Picking one of the crystals that contain arsenic by its Young's modulus

The aim is to find, among 11 crystals that contain arsenic, one with a Young's modulus of 86 GPa, to within 2 GPa. Candidates are calculated one after another with PBEsol, using VASP 6.6.1.

For each candidate, the mean nearest-neighbour distance is already available from earlier work. The table lists them.

```
candidate   structure  mean nearest-neighbour distance (Å)
Al4AsP3           R3m                                2.378
Al3AsN2          P3m1                                1.988
Al5Sb3As2        Imm2                                2.530
Al2InSb2As         Cm                                2.570
Sr2Au2AsP       P-6m2                                2.776
Al3SbAs2       Cmc2_1                                2.496
WSiAs          P4/nmm                                2.556
GaIn2As3         P3m1                                2.543
Al3Bi2As         P3m1                                2.602
Zn4InAs3       P4/mmm                                2.626
Al5Sb3AsP          Cm                                2.494
```

The choice is guided by a trend seen earlier for crystals that contain arsenic. Those with a larger mean nearest-neighbour distance mostly show a lower Young's modulus.

Candidate 1 is Al3Bi2As. The calculation gives 65 GPa.

Since the value lies below the target, we take Al3SbAs2, whose mean nearest-neighbour distance is smaller at 2.496 Å. Its result is 87 GPa.

The result is within the tolerance. This is the crystal we were searching for.